The search covers 12 crystals of space group I-42m. Goal: a formation energy of −0.34 eV/atom, within 0.08 eV/atom. Each candidate is run separately with PBE in GPAW. For each candidate, earlier calculations have already given the volume per atom:

```
candidate   volume per atom (Å³)
CaRu2PbO6                   12.1
GaCd2CuSe4                  26.0
ZrSn3O8                     11.8
CrCu2SnS4                   20.7
Ta3GeO8                     11.5
CaZr2PbO6                   13.8
CaTa2PbO6                   13.2
Rb3TaSe4                    46.9
ZnCdHg2Te4                  34.5
Rb3NbSe4                    46.9
Cu2HgSiTe4                  28.8
Rb3VSe4                     45.0
```

For crystals of space group I-42m, a larger volume per atom has mostly come with a higher formation energy in earlier results, and the choice uses this.

1. To begin, ZrSn3O8 was calculated. It gives −1.97 eV/atom.
2. To bring the value up, the next candidate has a larger volume per atom: ZnCdHg2Te4 (34.5 Å³). It returns −0.33 eV/atom.

The search ends here, after two runs. This crystal is the one sought.